The aim is to identify the biaxial strain in the (001) plane for which Sr2AsF (P4/mmm) exhibits a maximum zone-centre phonon frequency without LO shift of 281.71 cm⁻¹ within 3.00 cm⁻¹. The calculations employ LDA as implemented in SIESTA. The available runs are restricted to settings of -3, -2, -1 and 0 %.

A first calculation is made at 0 %, giving 257.32 cm⁻¹.

A result that is too low at the outermost setting leaves only one direction open. The subsequent run therefore used −1 %, for which the value was 281.06 cm⁻¹.

With this result inside the tolerance, the search is complete after two runs in total.